This entry identifies which of 8 crystals of space group R-3m that contain oxygen has a lattice thermal conductivity at 300 K of 8.13 W/(m K), within 0.30 W/(m K). It calculates the lattice thermal conductivity at 300 K for one candidate at a time with PBEsol in VASP 6.6.1.

For each candidate, the Debye temperature is already known from earlier calculations:

```
candidate   elastic Debye temperature (K)
NaScO2                              668.4
KYO2                                471.8
Zn2GaIn3O8                          451.9
KLaO2                               355.6
KScO2                               602.9
Ba2AuClO2                           175.7
Mg3Zn2O5                            675.2
RbLaO2                              319.2
```

The search relies on a trend from earlier results for crystals of space group R-3m that contain oxygen: where the Debye temperature is higher, the lattice thermal conductivity at 300 K is mostly higher as well. The first candidate is Ba2AuClO2. Its lattice thermal conductivity at 300 K is 2.48 W/(m K). Since the value lies below the target, the search picks KYO2, whose Debye temperature of 471.8 K is higher. It gives 8.29 W/(m K). This crystal is the one the search looks for, so the search stops here.